Screening films with (11-20) faces for a target surface energy

The aim is to find which of 11 films with (11-20) faces has a surface energy of 1.3 J/m², within 0.1 J/m². The surface energy is calculated with MACE-MPA-0 in MACE, one candidate at a time. Earlier calculations provide the mean nearest-neighbour distances below for the candidates.

| candidate | crystal structure | film | mean nearest-neighbour distance (Å) |
|---|---|---|---|
| Ti2CN(11-20) | R-3m | 6.0 Å | 2.02 |
| YScAlN3(11-20) | P3m1 | 6.3 Å | 2.00 |
| SiPbC2(11-20) | R3m | 8.5 Å | 1.97 |
| Ca2N(11-20) | R-3m | 8.9 Å | 2.27 |
| MgSiO3(11-20) | R-3 | 7.2 Å | 1.78 |
| MgGeO3(11-20) | R-3 | 9.8 Å | 1.90 |
| AuSbTe2(11-20) | R3m | 4.1 Å | 2.70 |
| CaCu2S2(11-20) | P-3m1 | 15.4 Å | 2.44 |
| GaInAs2(11-20) | P3m1 | 4.2 Å | 2.49 |
| MnZn4Se5(11-20) | R3m | 6.1 Å | 2.44 |
| Ga3In2As5(11-20) | R3m | 6.2 Å | 2.50 |

In films with (11-20) faces, earlier results link a larger mean nearest-neighbour distance mostly to a lower surface energy. This trend guides which candidate comes next.

We start with SiPbC2(11-20), which gives 0.7 J/m².

Too low, so we move to a smaller mean nearest-neighbour distance: MgSiO3(11-20), with 1.78 Å, gives 1.3 J/m².

This crystal satisfies the target within tolerance and is the one sought.